Identification of a crystal with a given maximum zone-centre phonon frequency without LO shift from among crystals of space group P3m1 that contain sulfur

Among 10 crystals of space group P3m1 that contain sulfur, one is sought whose maximum zone-centre phonon frequency without LO shift equals 302.90 cm⁻¹ within 4.00 cm⁻¹. The candidates are calculated one after the other with PBEsol in the unnamed code. The values of bulk modulus from earlier calculations are collected in the following table.

\begin{tabular}{lr}
\hline
candidate & bulk modulus (GPa) \\
\hline
Cd4SeS3 & 59 \\
Zn3Te2S & 56 \\
Zn5HgSe2S4 & 70 \\
MgZn5Se2S4 & 69 \\
Zn4SeS3 & 75 \\
Ge3TeSeS & 48 \\
Zn3CdSeS3 & 69 \\
Mg2Zn2TeS3 & 57 \\
Cu6TeSeS4 & 87 \\
Hg4SeS3 & 57 \\
\hline
\end{tabular}

The choice is guided by earlier results for crystals of space group P3m1 that contain sulfur: where the bulk modulus is higher, the maximum zone-centre phonon frequency without LO shift is mostly higher as well. The first candidate is Zn5HgSe2S4, whose maximum zone-centre phonon frequency without LO shift comes out as 332.12 cm⁻¹. To lower the result, the search moves to a lower bulk modulus: Mg2Zn2TeS3, with 57 GPa, gives 387.47 cm⁻¹. The result for Mg2Zn2TeS3 moved away from the target, contrary to the rule of thumb. The bulk modulus is therefore not all that determines the result. The search continues. Since the value is too high, a candidate with a lower bulk modulus is chosen, namely Ge3TeSeS (48 GPa). The calculation gives 226.51 cm⁻¹. The last two results suggest, by a linear estimate, a bulk modulus of about 52 GPa. Zn3Te2S is closest among those left, at 56 GPa. It yields 300.74 cm⁻¹. The result matches the target of 302.90 cm⁻¹ within the tolerance, so this crystal is the one looked for, found after four runs.